At what biaxial strain in the (001) plane does the density of states near the Fermi level of Mn5Fe5Si2B4 (Cm) reach 0.918 states/eV per atom, to within 0.008 states/eV per atom? We answer this with calculations using PBEsol in VASP. Runs are available only at -3, -2, -1 and 0 %, and no intermediate settings may be used.

Our first run is made at -3 %, and it gives 0.933 states/eV per atom. The value from the first run, made at an extreme setting, is too high. Because no setting lies further out on that side, the search must turn toward the others, and the next run, with -2 %, gives 0.895 states/eV per atom. The search therefore ends without a setting that satisfies the tolerance. Between the neighbouring settings -3 % and -2 % the result passes through the target of 0.918 states/eV per atom, but neither run lands close enough to it. The best we can offer is -3 %, with 0.933 states/eV per atom. Interpolating linearly between the two results, we would expect to reach the target at about -2.6 %.